For ZnCu2GeSe4 (I-42m), we searched for the biaxial strain in the (100) plane at which the volume per atom equals 21.72 Å³ to within 0.01 Å³, using SevenNet-0+D3(BJ) as implemented in SevenNet. Only the settings -1, 0, +1 and +2 % are accessible in these calculations.

Starting at 0 %, we obtain 21.62 Å³. At this point the value is too low. It is known that stretching a crystal usually gives it more volume. Following this, we chose +2 %, which gives 21.81 Å³. The linear estimate based on the last two runs is about +1.1 %. At +1 %, the nearest setting available, the result is 21.72 Å³. The result falls within the tolerance, which completes the search after three runs.